# The minimum direct gap of crystals of space group Imm2 and the search for a target value

The aim is to find which of 8 crystals of space group Imm2 has a minimum direct gap of 1.392 eV, within 0.060 eV. The minimum direct gap is calculated for one candidate at a time, with optB88-vdW in SIESTA. The geometries used here come from an earlier relaxation with r2SCAN. Each candidate's mean atomic mass is already available. The values are given below.

```
candidate,mean atomic mass (u)
AlGa4As5,68.0
YAlInN3,45.5
BaSrTi2O6,41.7
AlGa2Sb3,88.6
Cd3TeSeS,96.0
YSc2In2N5,47.8
LaScAl2O6,33.4
Zn3TeSeS,72.5
```

Earlier results for crystals of space group Imm2 point to a relation between mean atomic mass and minimum direct gap. A higher mean atomic mass mostly comes with a smaller minimum direct gap. The search is guided by this relation.

The search starts with BaSrTi2O6, which gives 1.975 eV.

The result is above the target. The next candidate, YSc2In2N5, has a higher mean atomic mass of 47.8 u and gives 1.004 eV.

A straight line through the last two results puts the target at a mean atomic mass of about 45.4 u. Of the crystals left, YAlInN3 comes nearest (45.5 u) and gives 1.353 eV.

This crystal is therefore the one that was sought.